At which biaxial strain in the (10-10) plane does Zn4CdS5 (R3m) reach a density of 4.37 g/cm³, within 0.01 g/cm³? We settle this with PBEsol calculations done in VASP 6.6.1. We can run the calculation at -2.4, -1.2, 0, +1.2 and +2.4 %, but not at settings between these values.

Our first calculation was done at -1.2 %. It gives 4.43 g/cm³.

Our current value was too high. Physics helps here: stretching a crystal usually lowers its density. That fixes the side of the next setting, +1.2 %, and the run there gave 4.32 g/cm³.

From a linear estimate through the last two points, the target lies near +0.1 %. We ran the closest available setting, 0 %, and obtained 4.38 g/cm³.

That meets the target of 4.37 g/cm³ within the tolerance, which ends the search after three runs.